The goal is a mean nearest-neighbour distance of 2.623 Å for Al3Ga3Bi2Sb3As (Cm), give or take 0.004 Å. The question is what pressure gets there. We use PBE calculations in VASP 6.6.1 to find out. Runs were possible at a fixed set of settings only. These were 0, 1.5, 3, 4.5 and 6 GPa.

We start at 3 GPa. The result is 2.575 Å. It is known that pressure usually brings the atoms closer together. With the value too low, the search turns to 1.5 GPa. The result there is 2.597 Å. Fitting a straight line to the last two runs gives about −0.3 GPa. So the next run is at 0 GPa. It gives 2.625 Å. The value is within the tolerance. No further runs are needed.